This section describes a search among 13 crystals of three elements for a band gap of 4.05 eV (tolerance 0.20 eV). Candidates were calculated sequentially with WC in Elk. The structures employed here were taken from earlier relaxations performed with PBE. Known values of mean atomic mass for the candidates are collected in the table below.

\begin{tabular}{lrr}
\hline
candidate & structure & mean atomic mass (u) \\
\hline
LaPd2As2 & I4/mmm & 100 \\
W3MoN4 & P3m1 & 88 \\
LaYO3 & P3m1 & 55 \\
Ga3AlN4 & P-43m & 37 \\
BaCa2F6 & Immm & 37 \\
Ni2PdSn & Heusler & 86 \\
SrTaO3 & cubic perovskite & 63 \\
Ba2PbO4 & I4/mmm & 78 \\
Sc3AlN4 & Cmmm & 27 \\
Cd2BiCl & P-6m2 & 117 \\
NaLiS & half-Heusler & 21 \\
GaAlAs2 & P3m1 & 62 \\
K3SI & R3 & 55 \\
\hline
\end{tabular}

The choice of the next candidate draws on earlier results for crystals of three elements, in which a higher mean atomic mass was mostly accompanied by a smaller band gap.

The first candidate is BaCa2F6, for which the band gap comes out at 6.73 eV. The value lies above the target. The next candidate, Ba2PbO4, has a higher mean atomic mass of 78 u and yields 1.20 eV. This is too low, so a crystal with a lower mean atomic mass was chosen next: LaYO3, with a mean atomic mass of 55 u. It gives 3.94 eV. This crystal is therefore the one sought, and the search ends here.